## Biaxial strain in the (100) plane as a control parameter for the density of BaTiO3 (Amm2)

Calculations at the PET-OMAD-S level with UPET 0.3.1 were used to find the biaxial strain in the (100) plane for which the density of BaTiO3 (Amm2) equals 5.90 g/cm³ to within 0.02 g/cm³. Only the settings -2, -1, 0, +1 and +2 % could be sampled in the calculations.

At 0 %, a value of 6.06 g/cm³ was obtained. The value obtained so far was too high. Since stretching a crystal usually lowers its density, the search moved to +1 %, which gave 5.98 g/cm³. The target is reached at about +2.0 % according to a straight line through the last two results. At +2 %, the closest available setting, 5.91 g/cm³ was found. This is within the tolerance, and the search was therefore ended.